### Finding the pressure that gives LaS (rock salt) a chosen lattice parameter a

The question is which pressure brings the lattice parameter a of LaS (rock salt) to 5.855 Å, within 0.002 Å. Calculations with r2SCAN in the unnamed code answer it. Runs are possible only at 0, 0.5, 1, 1.5 and 2 GPa.

First setting: 0 GPa. Result: 5.888 Å. So far the result is too high. Since pressure usually shortens the lattice parameters, the next setting is 1 GPa. It gave 5.866 Å. A straight line through the last two results points to roughly 1.50 GPa. The next run uses 1.5 GPa, the nearest setting. It yields 5.855 Å. The value falls inside the tolerance. The search took three runs in all.

Below is the full list of runs, from first to last.

| pressure (GPa) | a (Å) |
|---|---|
| 0 | 5.888 |
| 1 | 5.866 |
| 1.5 | 5.855 |